The task is to determine at which biaxial strain in the (010) plane the density of Ni2Pt2SiGe3 (Pm) comes to 10.54 g/cm³ within 0.01 g/cm³. Each run is a SevenNet-0 calculation in SevenNet. The setting cannot be varied freely here, because results can be obtained at -1.5, 0, +1.5 and +3 % and at no other values.

Our first run is made at 0 %, and it gives 10.49 g/cm³. So far the value is too low. Since stretching a crystal usually lowers its density, the next setting should lie on the side that corrects this, and we therefore try −1.5 %, which gives 10.54 g/cm³. The result is within the tolerance of the target, so we stop here, having made two runs.